The target for MgTi2NiO6 (R3) is a density of 4.55 g/cm³, within 0.01 g/cm³. The setting to find is the pressure, and PET-OMat-S calculations in UPET 0.3.1 are used for it. Calculations can be done at 0, 2.5, 5 and 7.5 GPa and at no other setting.

We start at 0 GPa and get 4.36 g/cm³. We are too low at the moment. Since pressure raises the density, 2.5 GPa is the sensible next step. It comes out at 4.42 g/cm³. A straight line through the last two runs reaches the target at about 7.9 GPa. The nearest available setting is 7.5 GPa, which gives 4.55 g/cm³. Good enough. The search is finished.